**Search among crystals that contain nitrogen for a target density**

Which of 10 crystals that contain nitrogen has a density of 4.61 g/cm³, within 0.10 g/cm³? The density is calculated for one candidate at a time, with GFN1-xTB in tblite.

The mean atomic mass of each candidate is already known and is listed below.

```
candidate  structure  mean atomic mass (u)
In6As4PN        Pmm2                  86.1
HfTi7N4         Imm2                  47.5
Ti4CN3          Cmmm                  30.7
B7SbN6         I-4m2                  20.1
B3PN2            R32                  15.2
In6P5N          C222                  71.5
B4AsN3         P-43m                  20.0
AlB5As3N3         Cm                  29.0
Ti2N       CdI2 type                  36.6
B8AsPN6         Pmm2                  17.3
```

In the earlier results for crystals that contain nitrogen, the density was mostly higher for crystals whose mean atomic mass is higher. This trend guided the order in which candidates were examined. The calculation for the first candidate, B4AsN3, yields 4.29 g/cm³. Since the value is too low, a candidate with a higher mean atomic mass is chosen. AlB5As3N3 (29.0 u) gives 4.63 g/cm³. The target 4.61 g/cm³ is thereby met, so this crystal was taken as the one looked for.